So, for OsSi (P2_13), we're looking for the biaxial strain in the (111) plane where the mean nearest-neighbour distance comes out at 2.418 Å, within 0.002 Å. Each run is a MACE-MPA-0 calculation in MACE. Before guessing, remember that the setting can only be -2, -1, 0, +1 and +2 %, because those are the runs we are able to do.

We start at 0 % and get 2.402 Å. The result is too low. To find out which way to go, we need a second point, taken at +1 %, and it comes out at 2.380 Å.

A straight line through the last two runs hits the target at about -0.7 %. The nearest available setting is -1 %, and there we get 2.419 Å. So we are within the tolerance of the target and can stop here.